Task: find which of 11 crystals that contain bismuth had a density of 8.801 g/cm³, within 0.100 g/cm³. The density was calculated with r2SCAN+D3(BJ) in VASP 6.6.1, one candidate at a time.

Known beforehand, the mean atomic mass of each candidate is listed below.

<table>
<tr><th>candidate</th><th>structure</th><th>mean atomic mass (u)</th></tr>
<tr><td>SnBiBr</td><td>P3m1</td><td>135.9</td></tr>
<tr><td>Tl2Pt4Bi3I3</td><td>Cm</td><td>183.1</td></tr>
<tr><td>Bi8TeSe3</td><td>P3m1</td><td>169.7</td></tr>
<tr><td>Bi2S2ICl</td><td>Pmn2_1</td><td>107.4</td></tr>
<tr><td>ZnBi2</td><td>P6/mmm</td><td>161.1</td></tr>
<tr><td>Y2Bi2AsCl</td><td>P3m1</td><td>117.7</td></tr>
<tr><td>BiClO</td><td>P4/nmm</td><td>86.8</td></tr>
<tr><td>AgBiS2</td><td>R3m</td><td>95.2</td></tr>
<tr><td>SiBiTe3</td><td>P-31m</td><td>124.0</td></tr>
<tr><td>Bi2O3</td><td>Fd-3m</td><td>93.2</td></tr>
<tr><td>AlBiSb2Te6</td><td>R3m</td><td>124.5</td></tr>
</table>

The next candidate was chosen using earlier results for crystals that contain bismuth, in which a higher mean atomic mass mostly came with a higher density.

First candidate: Bi2S2ICl. Its density came out as 6.287 g/cm³.

To bring the value up toward the target, a higher mean atomic mass was tried: Bi8TeSe3, at 169.7 u, which gave 8.865 g/cm³.

The value fell within the tolerance, so the search ended with this crystal.